The question is which of 16 crystals that contain tellurium has a density equal to 3.51 g/cm³ to within 0.30 g/cm³. Candidates are calculated one after another with SCAN, using VASP. The following table gives the mean atomic mass of every candidate, which is available in advance.

```
candidate  structure  mean atomic mass (u)
Zn2TeS          P3m1                  72.6
KNa3Te2        P-4m2                  60.5
Mg2TeSe        P-4m2                  63.8
Ge6Te5Se          Cm                  96.1
GeSnTeS       P4/mmm                  87.8
Ca2TeS        P4/mmm                  60.0
Zr6TiTe2       P-62m                  94.5
GeTe       rock salt                 100.1
Sc2GeTe         R-3m                  72.5
NaMgCuTe2      P-4m2                  73.2
MgCd2Te3        P3m1                 105.3
PdPtTe2        P-3m1                 139.2
Cd4Te3S        Pm-3m                 108.1
Li6TeC         P-6m2                  22.7
PtTe       NiAs type                 161.3
K3SbTe4        I-43m                  93.7
```

In earlier results for crystals that contain tellurium, crystals with a higher mean atomic mass mostly also had a higher density, and this is used to direct the search.

Starting with Li6TeC, the calculation yields a density of 2.44 g/cm³.

The value is too low. KNa3Te2, with its higher mean atomic mass of 60.5 u, is calculated next and yields 2.87 g/cm³.

Joining the last two results by a straight line gives a mean atomic mass of about 116.8 u for the target. The closest candidate left is Cd4Te3S, at 108.1 u, which yields 6.91 g/cm³.

A straight line through the last two results puts the target at a mean atomic mass of about 68.0 u. Of the remaining candidates, Mg2TeSe (63.8 u) comes nearest. It gives 3.58 g/cm³.

This crystal is the one sought, and the search ends.